The biaxial strain in its plane at which Sn2TeSe (single layer) has the wanted mean nearest-neighbour distance

Goal: find the biaxial strain in its plane at which Sn2TeSe (single layer) has a mean nearest-neighbour distance of 2.815 Å (±0.001 Å). All runs used SevenNet-0 in SevenNet. Runs are only available at -1, 0, +1 and +2 %.

First run at −1 %, result 2.825 Å.

The value from the first run, at the edge of the available settings, is too high. That leaves one direction only, and +1 % gives 2.815 Å.

That is close enough, so the search stops after two runs.